CsScBr3 (cubic perovskite): solving for the share of Br replaced by Cl at a wanted Young's modulus

Question: at what share of Br replaced by Cl does the Young's modulus of CsScBr3 (cubic perovskite) reach 45.36 GPa, within 0.60 GPa? I answered this with PET-MAD-S 1.6 calculations in UPET. There are no runs outside 0, 33.3, 66.7 and 100 %, so intermediate settings cannot be checked.

I began at 100 % and got 53.93 GPa. Result of the first run is too high, and it was taken at the outermost setting. The search therefore continues on the only side left, with 33.3 %, giving 45.56 GPa. The target was 45.36 GPa, and this result is within the tolerance, which ends the search.